Using AM05 in SIESTA, we seek the pressure for which the change in volume per atom of W5Mo3 (P2) comes to -1.17 %, allowing a tolerance of 0.20 %. Runs were possible at 4, 8, 12 and 16 GPa and at no other settings, which limits the question to these points.

The first run, at 8 GPa, gives -2.41 %. That value falls short of the target, but one run alone does not tell which way to move, so we add a run at 4 GPa, which gives -1.24 %. That is close enough to the target of -1.17 %, and the search is complete after two runs.